The question was at which biaxial strain in the (100) plane the density of FeMoB2 (Pmc2_1) would reach 7.687 g/cm³, within 0.020 g/cm³, and we answered it with PBEsol calculations in GPAW. Only the settings -2, -1, 0, +1 and +2 % are admissible for the calculations.

To begin with we ran at 0 %, and the result was 7.894 g/cm³.

Since stretching a crystal usually lowers its density, and our value was too high, we went to +2 % next. It came out at 7.699 g/cm³. That fell inside the tolerance, and we were done after two runs.